One candidate at a time, PBE runs in GPAW 26.7.0 look for a crystal among 10 films with (110) faces that contain carbon with an electron affinity of 3.418 eV, within 0.100 eV.

The table lists the band gap of each candidate, as known from earlier calculations.

```
candidate	crystal structure	film	band gap (eV)
SrCO3(110)	Pnma	8.4 Å	3.1
SiSnC2(110)	I-42d	10.1 Å	0.5
HfC(110)	zinc blende	14.3 Å	0.2
SiC(110)	zinc blende	14.0 Å, H-capped	1.7
Si2GeC(110)	Pmc2_1	6.0 Å	0.4
TiC(110)	zinc blende	11.7 Å	0.1
C(110)	diamond	3.8 Å, H-capped	2.8
NaC(110)	I4_1/acd	4.8 Å	3.7
Si3GeC2(110)	C222_1	9.1 Å	0.5
SrC2(110)	I4/mmm	14.6 Å	1.7
```

Among films with (110) faces that contain carbon, those whose band gap is larger have mostly shown a smaller electron affinity in earlier results. The search uses this as a guide.

Starting with NaC(110), the calculated electron affinity is 0.938 eV. Since the result falls short of the target, the next candidate is chosen with a smaller band gap. This is SiC(110), with a band gap of 1.7 eV, and its calculation yields 3.389 eV. This is the crystal that was wanted, and the search ends.